### Search over strain along [100] under uniaxial stress for a set band gap in ZnGeN2 (Pna2_1)

This brief seeks the strain along [100] under uniaxial stress that brings the band gap of ZnGeN2 (Pna2_1) to 2.921 eV within 0.004 eV, using mBJ in VASP. Each structure had first been relaxed with r2SCAN. Calculations are restricted to 0, +0.75, +1.5 and +2.25 %, with no values in between.

At 0 %, the first result is 2.959 eV. An extreme setting was tried first and gave too high a value. The remaining options all lie on one side, so +0.75 % comes next: 2.958 eV. The direction is right, the step too small. A run further on, at +1.5 %, yields 2.919 eV. That meets the target of 2.921 eV within the tolerance, and the search stops after three runs.